We search for the biaxial strain in the (100) plane that brings the volume per atom of IrO2 (rutile) to 10.476 Å³, allowing 0.006 Å³, using PBEsol in VASP. Calculations can be done at -2.25, -1.5, -0.75 and 0 % only, which sets the resolution of the answer.

The search begins at 0 %, which gives 10.608 Å³. The value so far is too high. Since stretching a crystal usually gives it more volume, the next run moves to −0.75 %. It gives 10.568 Å³.

A straight line through the last two runs reaches the target at about −2.47 %. The nearest available setting is −2.25 %, which gives 10.480 Å³. The result is close enough to 10.476 Å³, and no further runs are needed.